## The density of BN (P-6m2) and the share of B replaced by Al that delivers it

Calculations with rVV10, run in the unnamed plane-wave code, are used to find the share of B replaced by Al that brings the density of BN (P-6m2) to 2.644 g/cm³, allowing 0.010 g/cm³ either way. Only certain settings are open to the calculations here, namely 0, 33.3, 50, 83.3 and 100 %.

We begin at 33.3 %, which yields 2.408 g/cm³.

That is too low, and a single run does not show which way to go, so a second is made at 50 %. It gives 2.455 g/cm³.

The direction was right but the step too short, so the next run goes further, to 100 %, and yields 2.645 g/cm³.

That is within the tolerance, so the search stops here.

To hit 2.644 g/cm³ exactly, interpolation between the runs suggests a setting of about 99.7 %.